### Finding the thickness of a film with (100) faces that gives NbMo (Cmmm) a target mean nearest-neighbour distance

We want to find the thickness of a film with (100) faces that brings the mean nearest-neighbour distance of NbMo (Cmmm) to 2.6415 Å, give or take 0.0030 Å, using PET-OMAD-S in UPET. Runs can be done at 6.5, 8.1, 9.7 and 11.3 Å, but not at any setting in between or beyond.

A first calculation at 11.3 Å yields 2.6914 Å. The first run used the setting at one end of the range, and its value came out too high. That leaves only settings on one side, so the next run uses 9.7 Å. It gives 2.6820 Å. The direction was right, but the step fell short. Continuing to 8.1 Å gives 2.6684 Å. That moved in the right direction without getting there, so we go on to 6.5 Å and get 2.6396 Å. That meets the target of 2.6415 Å. The search is complete after four runs.